Screening crystals of the Cu3Au type for a target minimum optical phonon frequency

Which of 8 crystals of the Cu3Au type reaches a minimum optical phonon frequency of 71.8 cm⁻¹, within 3.0 cm⁻¹? We compute candidates one by one using AM05 in VASP.

Each candidate comes with a known mean atomic mass, as follows:

| candidate | mean atomic mass (u) |
|---|---|
| Co3Pt | 93.0 |
| Al3Co | 35.0 |
| LaPd3 | 114.5 |
| GaIr3 | 161.6 |
| AlIr3 | 150.9 |
| ZrNi3 | 66.8 |
| InIr3 | 172.9 |
| Ir3Pb | 196.0 |

Among crystals of the Cu3Au type, a higher mean atomic mass mostly goes with a lower minimum optical phonon frequency, according to earlier results. The search uses this to pick candidates. The calculation for ZrNi3, our first pick, gives 160.4 cm⁻¹. We need a lower value and turn to Ir3Pb, with a higher mean atomic mass of 196.0 u. It returns 71.9 cm⁻¹. This crystal is the one the search looks for, so it stops here.